## Search over biaxial strain in the (111) plane for a target minimum optical phonon frequency of K2SiF6 (Fm-3m)

Calculations with LDA in VASP were used to find the biaxial strain in the (111) plane giving K2SiF6 (Fm-3m) a minimum optical phonon frequency of 81.00 cm⁻¹, within 0.10 cm⁻¹. No runs were possible between or beyond the listed settings, which were -1, -0.5, 0, +0.5 and +1 %.

The search began at 0 %, which gave 80.33 cm⁻¹.

The value was too low. With only one run, the direction was unknown, so a second run followed at +1 %, giving 67.49 cm⁻¹.

The direction was wrong. The next run was placed on the other side, at -0.5 %, and gave 80.74 cm⁻¹.

This moved toward the target without reaching it, so the search went further, to -1 %, which gave 81.03 cm⁻¹.

The result fell within the tolerance, and no further runs were needed.